We look for the pressure that brings the volume per atom of NiWSi (Amm2) to 12.063 Å³, to within 0.020 Å³, with PBEsol calculations run in VASP 6.6.1. No setting other than 0, 3, 6 and 12 GPa can be run.

A first calculation at 0 GPa yields 12.182 Å³. So far the result is too high, and pressure lowers the volume per atom. The search therefore moves to 3 GPa and obtains 12.051 Å³. That meets the target 12.063 Å³ within the tolerance. Search complete after two runs. Exactly 12.063 Å³ would require about 2.73 GPa, by interpolation between the runs.